Using r2SCAN in VASP 6.6.1, the biaxial strain in the (001) plane was adjusted from run to run to bring the volume per atom of TaNbN (Cm) to 13.447 Å³, within 0.020 Å³. The available settings are limited to -1.5, -0.75, 0, +0.75 and +1.5 %.

At +0.75 %, the starting point, the result is 13.514 Å³.

The value so far is too high. Since stretching a crystal usually gives it more volume, the next run used 0 %, which gave 13.394 Å³.

The search closes with no setting found. 0 % gives the closest result, 13.394 Å³, and is one of the two neighbouring settings 0 % and +0.75 % whose results bracket 13.447 Å³. Joining those results with a straight line gives about +0.33 % for the target.